### Finding a target minimum direct gap among single layers that contain sulfur

This search covers 14 single layers that contain sulfur. The target is a minimum direct gap of 1.657 eV, within 0.060 eV. We run PBEsol in VASP for one candidate at a time. We already know the mean nearest-neighbour distance of every candidate from earlier calculations:

```
candidate      mean nearest-neighbour distance (Å)
W3SeS5                                      2.4122
GaIn2Sb3S9                                  2.5677
AlGaP2S6                                    2.1750
Mo3Se2S4                                    2.4167
Al6Te3SeS2                                  2.4514
W2TeS3                                      2.4473
GaBiS3                                      2.4439
Bi3SbS6                                     2.7098
AlGaIn4S6                                   2.4030
Sc2In2Te2SeS3                               2.6214
Zr2TiSe3S3                                  2.4980
InSb3S6                                     2.6208
TiSnSe2S2                                   2.4927
PbPS3                                       2.2239
```

Which candidate comes next? For single layers that contain sulfur, earlier results help. A larger mean nearest-neighbour distance there mostly means a smaller minimum direct gap. The first candidate is Zr2TiSe3S3. The calculation gives 0.631 eV. This falls short. We try PbPS3, with a smaller mean nearest-neighbour distance of 2.2239 Å. It gives 2.268 eV. The result is too high, so we go to a larger mean nearest-neighbour distance. The next candidate is AlGaIn4S6 (mean nearest-neighbour distance 2.4030 Å). We get 2.236 eV. Too high. We move to a larger mean nearest-neighbour distance and choose TiSnSe2S2, whose mean nearest-neighbour distance is 2.4927 Å. The result is 0.970 eV. From the last two points, a straight line suggests a mean nearest-neighbour distance near 2.4440 Å. We take GaBiS3, which has 2.4439 Å. The result is 1.885 eV. A straight line through the last two results reaches the target at a mean nearest-neighbour distance of about 2.4561 Å. The nearest remaining candidate is Al6Te3SeS2, with 2.4514 Å. We get 1.655 eV. This matches the target of 1.657 eV. The search ends here.